### Change in volume per atom of GaCuSe2 (I-42d) as a function of pressure

Calculations with r2SCAN in the unnamed plane-wave code are used to find the pressure that brings the change in volume per atom of GaCuSe2 (I-42d) to -1.5 % within 0.2 %. Calculations are available only at the following settings: 1, 2, 3 and 4 GPa.

An initial run is made at 3 GPa and gives -3.8 %. This is below the target. As a single run does not show in which direction to move, a second run is made at 4 GPa. It gives -4.9 %. A straight line through the last two runs reaches the target at about 0.9 GPa. The nearest available setting is 1 GPa, which gives -1.4 %. This satisfies the tolerance, and the search is concluded.

The runs described above are listed below in the order in which they were made.

```
pressure (GPa)  change in volume (%)
3                               -3.8
4                               -4.9
1                               -1.4
```